The question addressed here is at which biaxial strain in the (001) plane the in-plane stress of GeO2 (rutile) reaches 1.89 GPa, within 0.40 GPa. It is answered by PBEsol calculations in the unnamed plane-wave code. The available runs are restricted to -1, -0.5, +0.5 and +1 %, and no intermediate settings can be computed.

The search begins at −1 %, where the value is −3.80 GPa.

The current value is too low. It is known that more stretching needs more tensile stress. The search therefore moves to +0.5 %, which yields 1.74 GPa.

The result is within the tolerance, so the search is complete after two runs.